# Screening mercury-doped crystals for a set value of change in volume per atom

The search concerns 10 mercury-doped crystals. The aim is to find one with a change in volume per atom of 0.638 % ± 0.100 %, calculating the candidates one at a time with MACE-MPA-0 in MACE 0.3.16. For each candidate, the distance to the site's neighbours is already available from previous calculations.

```
candidate    crystal structure                      defect  mean distance to neighbours (Å)
Zn4Cd2Te3S3                 Cm  Hg-doped, cell of 36 atoms                            2.705
MgAlInO4                   R3m  Hg-doped, cell of 28 atoms                            2.215
Li2TaNbO6                   R3  Hg-doped, cell of 40 atoms                            2.433
Al2Ga3InN6                P3m1  Hg-doped, cell of 36 atoms                            2.274
Al7Si                   P4/mmm  Hg-doped, cell of 64 atoms                            2.901
AlGaInAs3                   Cm  Hg-doped, cell of 24 atoms                            2.650
ScIn3O6                     R3  Hg-doped, cell of 40 atoms                            2.399
InTlTe2                 I4/mcm  Hg-doped, cell of 32 atoms                            3.663
AlGa2In3P6                P31m  Hg-doped, cell of 36 atoms                            2.552
Al3GaO6                     R3  Hg-doped, cell of 40 atoms                            2.258
```

Previous results for mercury-doped crystals relate the two properties. Those with a larger distance to the site's neighbours mostly have a smaller change in volume per atom, and this directs the choice. Hg-doped AlGaInAs3 is calculated first and gives a change in volume per atom of 2.412 %. The result exceeds the target. The next candidate should have a larger distance to the site's neighbours, and Hg-doped Al7Si, at 2.901 Å, is chosen. It yields 1.037 %. To bring the value down, a candidate with a larger distance to the site's neighbours is taken: Hg-doped InTlTe2, at 3.663 Å. The result is 0.671 %. This crystal fulfils the condition. The search ends after three runs.